Here the pressure serves as the setting to be tuned. The goal is a mean nearest-neighbour distance of 2.1095 Å for CdGeSn2O4 (Cm), within 0.0004 Å, as calculated with rev-vdW-DF2 in VASP 6.6.1. Each calculation must use one of the settings 0, 1.5, 3 and 4.5 GPa. Settings outside this list are not available.

The search begins at 0 GPa, which gives 2.1058 Å.

The first run was made at an extreme setting. Its result was too low. This left only the settings on one side as candidates. The next choice was 1.5 GPa, which gave 2.1093 Å. This value is within the tolerance. The search ends after two runs.